### Selecting a crystal with a target effective hole mass from crystals that contain oxygen

Which of 9 crystals that contain oxygen reaches an effective hole mass of 2.388 mₑ, within 0.070 mₑ? To answer this, the effective hole mass is calculated with LAK in VASP 6.6.1, one candidate after another. The crystal structures used in these calculations had previously been relaxed with PBE+D3(BJ). Earlier calculations have already provided the band gap for every candidate, and these values are collected below.

```
candidate  structure  band gap (eV)
GaAgH4O4        P2/m          1.449
SrGeCO          P3m1          1.395
BaGeCO          P3m1          0.937
Y4TeSeO4        C2/m          1.871
ZnSnO2          P4mm          1.694
MgGeO2          P4mm          1.881
AgSbH4O4        P2/m          1.095
ZnSnO2          I4mm          1.706
ZrGePb2O6       Amm2          2.850
```

For crystals that contain oxygen, earlier results indicate that a larger band gap mostly comes with a smaller effective hole mass. This relation is used to direct the search.

For the first candidate, AgSbH4O4, the result is 1.610 mₑ. This falls short of the target, and the search therefore turns to a crystal with a smaller band gap, namely BaGeCO (0.937 eV). Its result is 2.364 mₑ. The search therefore ends with this crystal, which matches the target of 2.388 mₑ after two runs.